# Locating a crystal with a set band gap among crystals that contain magnesium

Task: find which of 9 crystals that contain magnesium has a band gap of 3.224 eV, within 0.100 eV. The band gap is calculated for one candidate at a time with LDA in FLEUR MaX-R8.1. Structures used here come from an earlier relaxation with HSE06.

The known mean atomic mass of each candidate is listed below.

```
candidate,structure,mean atomic mass (u)
MgO,wurtzite,20.15
Sr2MgS3,P-3m1,49.29
MgGeSbAs,I2_12_12_1,73.40
La2MgSiO6,R-3,42.62
Mg2NiO3,Immm,25.88
MgS,zinc blende,28.18
Mg2GaAgTe4,I-42m,92.08
MgCd3S4,P-43m,61.22
MgSiO3,Cmcm,20.08
```

In earlier results for crystals that contain magnesium, mean atomic masses and band gaps mostly moved in opposite directions: a higher mean atomic mass, a smaller band gap. This trend guides the selection here.

The search begins with MgCd3S4, for which the result is 1.353 eV.

The result is too low. MgS, with a lower mean atomic mass (28.18 u), follows and gives 3.181 eV.

MgS gives 3.181 eV, which is within tolerance. The search is complete after two runs.